Finding a crystal with a given band gap among crystals of space group R3m that contain arsenic

Among 14 crystals of space group R3m that contain arsenic, the task is to identify a crystal whose band gap equals 0.578 eV within 0.040 eV. Each candidate in turn is calculated with revTPSS in VASP. The crystal structures were not relaxed with the method used for the properties but, in a preceding step, with PBE.

The table below lists the candidates together with their mean atomic mass, which is already known.

| candidate | mean atomic mass (u) |
|---|---|
| GaBAs2 | 57.6 |
| B2SbAs | 54.6 |
| AlGaSbAs | 73.3 |
| GaIn3As3N | 81.6 |
| GaInSbAs | 95.3 |
| Al3Ga2Sb4As | 78.2 |
| Al4SbAs2P | 51.3 |
| Al2AsP | 40.0 |
| NaSc3HgSb3As | 88.7 |
| Al3Ga2AsP4 | 41.9 |
| GaBSbAs | 69.3 |
| NaSc3HgSbAs3 | 78.3 |
| GaIn3SbAs3 | 95.1 |
| GaIn4Sb3As2 | 104.4 |

Earlier results suggest a useful rule for crystals of space group R3m that contain arsenic: where the mean atomic mass is higher, the band gap is mostly smaller. The search followed this rule in choosing candidates.

Starting with GaBSbAs, the calculated band gap is 0.000 eV. This is too low, so a crystal with a lower mean atomic mass is tried next: Al3Ga2AsP4, whose mean atomic mass is 41.9 u. It gives 1.104 eV. A straight line through the last two results puts the target at a mean atomic mass of about 55.0 u. Of the remaining candidates, B2SbAs comes nearest, with 54.6 u, and it gives 0.580 eV. With this result the search is complete: this crystal is the one that was looked for, and it took three runs to find it.